At which strain along [0001] under uniaxial stress does the mean nearest-neighbour distance of NaYbS2 (R-3m) come to 2.7657 Å, within 0.0008 Å? This is determined with LAK in VASP. Computations were restricted to -2, -1, 0, +1 and +2 %.

A first run at -1 % gives 2.7544 Å. Because stretching a crystal usually moves its atoms apart, a value that is too low calls for +1 %. This gives 2.7612 Å. A linear estimate from the last two runs puts the target at about +2.3 %. The nearest setting available is +2 %, which gives 2.7658 Å. This meets the target within tolerance, which ends the search.